The aim is to find the biaxial strain in the (001) plane that brings the in-plane stress of HfO2 (Pnma) to -11.8 GPa, within a tolerance of 1.0 GPa. The calculations are carried out with r2SCAN+SOC in the unnamed plane-wave code. No settings other than -2.4, -1.2, +1.2 and +2.4 % could be computed in this series.

The first run, at +2.4 %, gave 9.4 GPa.

The present result is too high, and because more stretching needs more tensile stress, the appropriate side of the range is clear. The next run, at +1.2 %, returned 5.1 GPa.

A straight line through the last two runs reaches the target at about -3.5 %. The nearest available setting, -2.4 %, gave -12.2 GPa.

The result agrees with the target of -11.8 GPa within the tolerance, so no further runs are needed. The search took three runs.